Which pressure gives ScInCdO4 (R3m) the wanted volume per atom

This section looks for the pressure at which the volume per atom of ScInCdO4 (R3m) is 13.536 Å³, within 0.040 Å³. All runs use SevenNet-0 in SevenNet. The accessible settings are limited to 0, 2.5, 5, 7.5 and 10 GPa, and no intermediate values can be run.

The search starts at 0 GPa, which gives 14.211 Å³. Physically, pressure lowers the volume per atom. The value so far being too high, the next run uses 5 GPa and produces 13.726 Å³. A straight line through the last two runs reaches the target at about 7.0 GPa. The nearest available setting is 7.5 GPa, which gives 13.513 Å³. This meets the target of 13.536 Å³ within the tolerance, and no further runs are needed after three runs.